Target: a density of states near the Fermi level of 0.22 states/eV per atom, within 0.02 states/eV per atom. The candidates are 10 crystals of space group C2/m that contain silver. We run PBEsol calculations in FLEUR MaX-R8.1, one crystal after another. We did not relax the structures again here. They had already been relaxed with r2SCAN. The table below gives the known mean atomic mass of each candidate.

```
candidate  mean atomic mass (u)
Zr4CuAg                   89.39
In3Ag2Sn                 113.15
In2AgAu3                 154.74
Ag3SbTe4                 119.47
Al3Cu3Ag2                 60.92
Ag2Pd3Sn                 108.95
Ag2Pt3                   160.20
Ga3Ag2Sn                  90.60
Cd3Ag2Sn                 111.95
Al5Cu4Ag                  49.70
```

Among crystals of space group C2/m that contain silver, a higher mean atomic mass mostly goes with a higher density of states near the Fermi level. This comes from earlier results. It helps us pick the next candidate.

The first candidate is Ag2Pd3Sn. Its density of states near the Fermi level comes out as 0.33 states/eV per atom.

This is too high. So we pick a crystal with a lower mean atomic mass: Zr4CuAg, at 89.39 u. It gives 0.69 states/eV per atom.

With Zr4CuAg, the value moved away from the target. This shows that the mean atomic mass is only a rough guide. Since the value is too high, we look for a lower mean atomic mass. Al5Cu4Ag has 49.70 u. It gives 0.21 states/eV per atom.

This crystal matches the target within the tolerance. The search is done.